Suppose we want a crystal with a refractive index of 1.406, give or take 0.030, among 12 crystals of two elements. We calculate the refractive index of the candidates one by one with r2SCAN+D4, using the unnamed code.

For each candidate, the band gap is known from previous calculations. These values are collected here.

\begin{tabular}{lr}
\hline
candidate & band gap (eV) \\
\hline
MgF2 (P4\_2/mnm) & 8.12 \\
KCl (rock salt) & 5.87 \\
CaCl2 (Pnnm) & 6.06 \\
SrO (rock salt) & 3.80 \\
La2O3 (P-3m1) & 4.23 \\
SiS2 (Ibam) & 3.17 \\
ZnS (zinc blende) & 2.75 \\
GaS (Pnnm) & 2.28 \\
Li3N (P6/mmm) & 1.50 \\
SiS2 (C222\_1) & 3.03 \\
MgS (NiAs type) & 4.09 \\
Mg3N2 (R-3c) & 1.87 \\
\hline
\end{tabular}

Among crystals of two elements, earlier results show that the refractive index is mostly lower when the band gap is larger. This guided which candidate we tried. The first candidate is CaCl2, and its refractive index comes out as 1.641. This is too high, so we next take a crystal with a larger band gap: MgF2, whose band gap is 8.12 eV. It gives 1.397. This is the crystal we were looking for, so the search ends here after two runs.